Searching crystals of four elements for a wanted band gap

Which of 12 crystals of four elements has a band gap of 2.675 eV, within 0.200 eV? We calculate the band gap for one candidate at a time, with HSE06@PBE in GPAW 26.7.0. The structures used here come from an earlier relaxation with LDA, a different method. Here are the candidates with their known mean atomic mass:

| candidate | mean atomic mass (u) |
|---|---|
| Sr2HfSnO6 (I4/m) | 56.8 |
| Zr2TeSO2 (P2_1) | 62.4 |
| KNa2BN2 (I4/mmm) | 20.7 |
| KLi4NbO5 (P-1) | 21.8 |
| In2Cd3SiO8 (Cm) | 51.6 |
| Ge3TeSeS (P3m1) | 76.1 |
| Mg2GeSnO6 (R3) | 33.6 |
| K2TaNbO6 (R3m) | 44.8 |
| Mg3Cd4HgTe8 (Pm) | 109.0 |
| Si4GePbN8 (R3m) | 36.0 |
| MgZnSeS (P3m1) | 50.2 |
| Ga4Sb2AsP (I-4) | 78.5 |

Earlier results show a rule for crystals of four elements: if the mean atomic mass is higher, the band gap is mostly smaller. The choice follows this rule. Starting with Mg3Cd4HgTe8, we get a band gap of 1.737 eV. Too low. We pick a crystal with a lower mean atomic mass, Ge3TeSeS (76.1 u), and get 0.367 eV. The result for Ge3TeSeS moved away from the target, against the rule of thumb, so mean atomic mass is not all that counts. We continue the search. Since the value is too low, the next candidate has a lower mean atomic mass: K2TaNbO6 with 44.8 u, giving 3.756 eV. A linear estimate from the last two results points to a mean atomic mass near 54.8 u. The closest remaining candidate is Sr2HfSnO6, at 56.8 u, which gives 6.324 eV. Against the rule of thumb, Sr2HfSnO6 took us away from the target. The mean atomic mass alone does not decide the result, so the search goes on. Since the value is too high, the next candidate has a higher mean atomic mass: Zr2TeSO2 with 62.4 u, giving 2.561 eV. So this is the crystal we wanted, found after five runs.